Finding a target electron affinity among films that contain antimony

This memo tracks a search through 12 films that contain antimony for an electron affinity of 4.56 eV, within 0.03 eV. Each candidate is run separately with r2SCAN in VASP. We did not relax the structures in this step. That had already been done with PBE. Here is the band gap of each candidate, taken from earlier calculations:

```
candidate	crystal structure	film	band gap (eV)
GaIn2SbP2(11-20)	P3m1	6.4 Å	0.717
Al3SbAs2(110)	–	12 Å, Sb at the surface	0.769
AgSbTe2(11-20)	R-3m	8.7 Å	0.414
GaInSb2(11-20)	R3m	9.1 Å	0.837
GaIn3Sb4(010)	Cm	11.6 Å	0.730
KSbS2(001)	C2/c	14.8 Å	1.645
CdSb(001)	Pbca	13.1 Å	0.687
Ga5Sb2As2P(100)	Imm2	4.2 Å	1.559
Sn2Sb2Se5(010)	Cm	8.9 Å	0.225
Ga3Sb2As(100)	Imm2	8.6 Å	0.933
GaAlSb2(11-20)	R3m	4.4 Å	1.404
B2SbP(11-20)	P3m1	8.7 Å	0.494
```

Within films that contain antimony, the electron affinity is mostly smaller when the band gap is larger, based on earlier results. We lean on that here.

First up is AgSbTe2(11-20), with an electron affinity of 3.97 eV. We fell short, so the next pick has a smaller band gap. That is Sn2Sb2Se5(010), with 0.225 eV, giving 4.56 eV. This is the crystal we were looking for, so the search stops after two runs.